### Tuning the mean nearest-neighbour distance of Co2Ni2PdPt (P3m1) by strain along [0001] under uniaxial stress

The mean nearest-neighbour distance of Co2Ni2PdPt (P3m1) is to reach 2.530 Å, within 0.001 Å, by choice of the strain along [0001] under uniaxial stress. Runs use EAM in LAMMPS 22 Jul 2025. Runs are possible only at the following settings: -1.6, -0.8, 0, +0.8 and +1.6 %.

A first run at -1.6 % yields 2.507 Å. So far the result is too low, and because stretching a crystal usually moves its atoms apart, the search moves to -0.8 %: 2.515 Å. Taking the last two runs as a straight line, the target falls at about +0.70 %. The closest setting available, +0.8 %, yields 2.531 Å. The result is within the tolerance, and the search stops.